**Searching crystals with the Heusler structure for a wanted minimum optical phonon frequency**

The task: find, among 12 crystals with the Heusler structure, one with a minimum optical phonon frequency of 105.8 cm⁻¹, to within 3.0 cm⁻¹. Each candidate is calculated separately with PBEsol in VASP 6.6.1.

From earlier calculations, the volume per atom of each candidate is known:

| candidate | volume per atom (Å³) |
|---|---|
| ZrAlNi2 | 13.89 |
| FeCoNi2 | 10.76 |
| ZrInNi2 | 15.12 |
| GaCo2Re | 12.23 |
| HfPt2Sn | 17.71 |
| Li2MgTl | 18.53 |
| CdAg2Sn | 19.72 |
| FeCoPt2 | 13.33 |
| LiAg2Sb | 18.27 |
| TaCo2Sn | 14.03 |
| ScCdAg2 | 18.38 |
| FeCoPd2 | 13.14 |

Among crystals with the Heusler structure, earlier results link volume per atom and minimum optical phonon frequency: those with a larger volume per atom mostly have a lower minimum optical phonon frequency. This helps us pick.

We calculate FeCoPd2 first. It gives 140.0 cm⁻¹. Above the target. Next candidate: ZrInNi2, with a larger volume per atom of 15.12 Å³. Result: 106.6 cm⁻¹. So the search ends with this crystal, close enough to 105.8 cm⁻¹.